For Sn2SeS (R-3m), we look for the biaxial strain in the (10-10) plane giving a maximum zone-centre phonon frequency without LO shift of 177 cm⁻¹, accepting results within 1 cm⁻¹. The calculations use PET-OMAD-S in UPET. The permitted settings are fixed at -3, -2, -1 and 0 %, and no other values can be requested.

The first run, at 0 %, gives 173 cm⁻¹. With the first run at the limit of the range giving too low a value, the remaining settings all lie on one side of it. Of these, −1 % is taken next. The result is 174 cm⁻¹. The change was in the right direction but too small, so we go further, to −2 %, which yields 177 cm⁻¹. This meets the target of 177 cm⁻¹ within the tolerance, which concludes the search.